# A screen of crystals that contain germanium by minimum direct gap

Which of 9 crystals that contain germanium has a minimum direct gap of 2.209 eV, within 0.080 eV? The minimum direct gap was calculated for one candidate at a time with LDA in FLEUR. Structural relaxation was carried out beforehand with r2SCAN, and the resulting structures were used without further change.

For every candidate, the mean atomic mass is known beforehand and given below.

```
candidate         structure  mean atomic mass (u)
Mg2SiGeO6              C2/m                  24.5
SiGeSn2O8              Cmm2                  38.8
Ge2TeS                 R-3m                  76.2
ZrGeO4                 R-3m                  38.0
Ge4Te3Se               C2/m                  94.0
Mg2GeSnO6              C2/m                  33.6
CaGeO3                 Pnma                  32.1
HfGeO3     cubic perovskite                  59.8
CsGeCl3    cubic perovskite                  62.4
```

For crystals that contain germanium, earlier results indicate that the minimum direct gap is mostly smaller where the mean atomic mass is higher. The choice of candidates follows this tendency. The value obtained for CsGeCl3, the starting candidate, is 0.773 eV. The value lies below the target. CaGeO3, whose mean atomic mass is lower at 32.1 u, is therefore calculated next and gives 2.254 eV. The result falls within the tolerance, so this crystal is the one that was looked for, and the search ends after two runs.